The task here is to pick out, from 12 crystals that contain phosphorus, one with a band gap of 1.17 eV to within 0.07 eV. The band gap is calculated one crystal after another, using LDA (VWN) in FLEUR. Structures: relaxed earlier with PBEsol, then used as they were. Here is the known mean atomic mass for every candidate:

```
candidate          mean atomic mass (u)
Na9Sb2P (Immm)                    40.12
Ba2BiPO6 (Fm-3m)                  61.06
MoP (WC type)                     63.46
AlInP2 (P3m1)                     50.94
InP (rock salt)                   72.90
GaIn2AsP2 (I-4m2)                 72.71
AlP (wurtzite)                    28.98
MoP (rock salt)                   63.46
AlInAsP (P3m1)                    61.92
CuP2 (P2_1/c)                     41.83
In2AsP (P-4m2)                    83.88
TaP4 (P4/mmm)                     60.97
```

Past results on crystals that contain phosphorus point one way. A higher mean atomic mass usually comes with a smaller band gap, and that helps decide what to try.

Candidate 1 is Ba2BiPO6, with a band gap of 2.64 eV. Too high. Going to a higher mean atomic mass, I picked In2AsP (83.88 u), which gives 0.00 eV. The last two results, joined by a straight line, point to a mean atomic mass of about 73.77 u. Among the candidates left, InP is nearest, with 72.90 u, and gives 0.00 eV. Too low. Going to a lower mean atomic mass, I picked AlInAsP (61.92 u), which gives 1.04 eV. Nothing found after four runs. The goal was 1.17 eV, and the results point to a mean atomic mass somewhere between 61.06 u and 61.92 u. No candidate left to try sits in that range. The nearest value came from AlInAsP, with 1.04 eV.